Question: which of 9 calcium-doped crystals has a change in volume per atom of −1.0 %, within 0.1 %? We calculate the change in volume per atom with r2SCAN in VASP, one candidate at a time.

The table lists the distance to the site's neighbours of every candidate, taken from earlier calculations.

| candidate | crystal structure | defect | mean distance to neighbours (Å) |
|---|---|---|---|
| BaFe2As2 | I4/mmm | Ca-doped, cell of 25 atoms | 3.65 |
| SrB6 | Pm-3m | Ca-doped, cell of 56 atoms | 3.07 |
| MgSe | wurtzite | Ca-doped, cell of 36 atoms | 2.79 |
| YNbNi2Sn2 | R3m | Ca-doped, cell of 24 atoms | 3.01 |
| BaPtSi3 | I4mm | Ca-doped, cell of 25 atoms | 3.31 |
| InSb | zinc blende | Ca-doped, cell of 32 atoms | 3.02 |
| LaPd2Sb2 | P4/nmm | Ca-doped, cell of 30 atoms | 3.59 |
| Sc2InN3 | I4/mmm | Ca-doped, cell of 30 atoms | 2.40 |
| SrCd2As2 | P-3m1 | Ca-doped, cell of 30 atoms | 3.13 |

For calcium-doped crystals, earlier results point one way: a larger distance to the site's neighbours mostly comes with a smaller change in volume per atom. The choice of candidate follows this.

Ca-doped Sc2InN3 first. Its change in volume per atom is 1.6 %. Since that is too high, we pick a crystal with a larger distance to the site's neighbours, namely Ca-doped SrB6 at 3.07 Å. It gives −0.5 %. A straight line through the last two results puts the target at a distance to the site's neighbours of about 3.23 Å. Of the candidates left, Ca-doped BaPtSi3 comes nearest, at 3.31 Å, and gives −2.1 %. The last two results, on a straight line, point to a distance to the site's neighbours of about 3.15 Å. Ca-doped SrCd2As2 is closest with 3.13 Å and gives −1.0 %. This crystal meets the condition, and the search ends here.